Calculations with PBE in VASP 6.6.1 are used to find, among 13 lithium vacancies, one whose defect formation energy is 1.6 eV within 0.1 eV. Candidates are taken one at a time.

Earlier calculations provide the outward shift of the neighbours of every candidate, as listed in the following table.

| candidate | crystal structure | defect | mean outward shift of neighbours (Å) |
|---|---|---|---|
| Li3CoN2 | Ibam | Li vacancy (next to 1 Co, 5 Li and 4 N), cell of 23 atoms | -0.09 |
| Li2HgI4 | P-42m | Li vacancy, cell of 27 atoms | -0.18 |
| LiYAlSi2 | Imm2 | Li vacancy, cell of 34 atoms | -0.01 |
| Li2LaAl | Heusler | Li vacancy, cell of 31 atoms | -0.06 |
| Li3As | P6/mmm | Li vacancy (2-fold site), cell of 31 atoms | -0.04 |
| Li3YBi2 | P-3m1 | Li vacancy (14-fold site), cell of 35 atoms | -0.04 |
| CsLiBr2 | P4/nmm | Li vacancy, cell of 31 atoms | 0.18 |
| LiH2N | I-4 | Li vacancy (14-fold site), cell of 31 atoms | -0.11 |
| Li3SbTe4 | P-43m | Li vacancy, cell of 31 atoms | 0.13 |
| LiBiF6 | R-3 | Li vacancy, cell of 31 atoms | 0.06 |
| Li2PtOsO6 | R-3 | Li vacancy, cell of 39 atoms | 0.04 |
| Li2O | antifluorite | Li vacancy, cell of 47 atoms | 0.13 |
| LiMg | Amm2 | Li vacancy, −1.5% biaxial strain in the (10-10) plane, cell of 31 atoms | -0.01 |

Earlier results for lithium vacancies show that those with a larger outward shift of the neighbours mostly have a higher defect formation energy. This trend, which holds for lithium vacancies, guides the choice of candidates.

First, the Li vacancy in Li2PtOsO6 is calculated, giving a defect formation energy of 3.4 eV. Since the result exceeds the target, the Li vacancy in Li2LaAl is chosen next for its smaller outward shift of the neighbours of -0.06 Å. Its value is 0.6 eV. Too low, so the search moves to a larger outward shift of the neighbours. The Li vacancy in LiYAlSi2, at -0.01 Å, yields 1.6 eV. This crystal matches the target within the tolerance and is the one sought.